### Finding the share of In replaced by Al that gives InAs (zinc blende) a chosen Poisson's ratio

The aim was to find the share of In replaced by Al that brings the Poisson's ratio of InAs (zinc blende) to 0.314, within 0.003. I calculated it with PET-MAD-S 1.6 in UPET 0.3.1. Calculations are possible at 0, 25, 50, 75 and 100 % only, and at no other setting.

At 25 %, the first run gives 0.292. Too low, but from one run alone I could not tell which way to move. A second run at 0 % gives 0.314. This is within the tolerance, so I ended the search here.